The target is a minimum direct gap of 3.145 eV, with a tolerance of 0.200 eV, and the candidates are 10 crystals with the zinc-blende structure. Their minimum direct gap is calculated one by one with HSE06 in VASP 6.6.1. The crystal structures used here had been relaxed beforehand with LDA.

Each candidate's mean atomic mass is known from the outset and is listed below.

| candidate | mean atomic mass (u) |
|---|---|
| AlSb | 74.37 |
| CdO | 64.20 |
| GaAs | 72.32 |
| GaP | 50.35 |
| AlP | 28.98 |
| GaN | 41.87 |
| ZnO | 40.69 |
| BeSe | 43.99 |
| ZnSe | 72.18 |
| SiC | 20.05 |

Earlier results suggest a useful rule for crystals with the zinc-blende structure: where the mean atomic mass is higher, the minimum direct gap is mostly smaller. The search followed this rule in choosing candidates. For GaAs, the first candidate, the minimum direct gap is 1.622 eV. This is too low, so a crystal with a lower mean atomic mass is tried next: GaP, whose mean atomic mass is 50.35 u. It gives 3.151 eV. The result agrees with the target of 3.145 eV within the tolerance, and the search among the crystals ends here.